Screening crystals that contain nickel for a given density

Calculations with MACE-MPA-0+D3(BJ) in MACE search 13 crystals that contain nickel for a density of 5.69 g/cm³, within 0.20 g/cm³. One candidate is calculated at a time.

The mean atomic mass of each candidate is already known. It is listed below.

```
candidate,structure,mean atomic mass (u)
Ti4Ni4Si3Ge,P-43m,49
NiIBr,R3m,88
YNiBi,half-Heusler,119
TiNiGe,Pnma,60
CsNiCl3,P6_3/mmc,60
NiICl,R3m,74
K4NiPtH4,P4/mmm,41
ZrTiNi2Ge2,P-4m2,67
Sr2NiTeO6,Immm,46
Ga2NiS4,P-3m1,47
NiBr2,R-3m,73
HfNiGe,half-Heusler,103
CsRbNi2Cl6,P-6m2,55
```

Among crystals that contain nickel, a higher mean atomic mass mostly goes with a higher density, according to earlier results. The search made use of this.

The first calculation, for Sr2NiTeO6, gives 5.23 g/cm³. The value is too low. The search moves to a higher mean atomic mass. Ti4Ni4Si3Ge, with 49 u, gives 5.74 g/cm³. This is the crystal that was looked for. No further crystals were checked.